**WSi2 (I4/mmm): the biaxial strain in the (001) plane for a given volume per atom**

Wanted is the biaxial strain in the (001) plane at which the volume per atom of WSi2 (I4/mmm) comes to 13.32 Å³, give or take 0.03 Å³. The answer comes from calculations with PBE in VASP. Runs are possible only at -2.4, -1.6, -0.8 and 0 %.

At 0 %, the first calculation gives 13.68 Å³. So far the value is too high. It is known that stretching a crystal usually gives it more volume. This points to −0.8 % as the next setting. The result is 13.50 Å³. Joined by a straight line, the last two runs reach the target at about −1.60 %. So the next run is at −1.6 %, the nearest setting available. It gives 13.32 Å³. This matches the target of 13.32 Å³ within the tolerance. The search stops here.